Crystal selection by Debye temperature among crystals of space group R3m

Objective: identify which of 9 crystals of space group R3m has a Debye temperature of 135.08 K, within 10.00 K. The Debye temperature is calculated for one candidate at a time with PET-OMat-S in UPET.

Candidates and their known mean atomic mass:

```
candidate     mean atomic mass (u)
ZnTe                          96.5
VInC2                         47.4
Nb4MoCN4                      53.6
CdHgTeS                      118.2
AlHgSbS                       95.3
TaSiC2                        58.3
NiCuRu2                       81.1
Al2In3Bi2As3                 104.1
Ga4InAs5                      76.8
```

Earlier results for crystals of space group R3m show that those with a higher mean atomic mass mostly have a lower Debye temperature. This guides the choice of candidates. The search begins with NiCuRu2, which gives 437.68 K. The value is too high. CdHgTeS, with its higher mean atomic mass of 118.2 u, is calculated next and yields 136.74 K. This is the crystal that was looked for. No further candidates are examined.